## Finding the pressure at which MgB2 (P6/mmm) reaches the wanted minimum optical phonon frequency

The task is to find the pressure giving MgB2 (P6/mmm) a minimum optical phonon frequency of 356.24 cm⁻¹, to within 4.00 cm⁻¹. Runs are done with PBEsol in the unnamed code. Runs are possible only at 0, 5, 10 and 20 GPa.

The first result, at 0 GPa, is 339.06 cm⁻¹. Result of the first run: too low, at the end of the range of settings. The search therefore continues on the one remaining side, with 5 GPa, which gives 358.62 cm⁻¹.

The result meets the target of 356.24 cm⁻¹ within tolerance, and the search is complete. By interpolation, the value would be exactly 356.24 cm⁻¹ at about 4.39 GPa.